We want to find the strain along [001] under uniaxial stress at which In6Bi2Sb3P (Cm) has a volume per atom of 34.753 Å³, to within 0.030 Å³, using r2SCAN calculations in the unnamed code. Calculations are available only at the following settings: 0, +1, +2 and +3 %.

We begin at +1 % and obtain 34.694 Å³.

The value so far is too low. Since stretching a crystal usually gives it more volume, the next setting to try is +2 %, which gives 34.843 Å³. No available setting reaches the target of 34.753 Å³ within the tolerance. The neighbouring settings +1 % and +2 % give results on either side of the target, but both fall outside it. The closest is +1 %, with 34.694 Å³. A straight line between the two results would reach the target at about +1.4 %.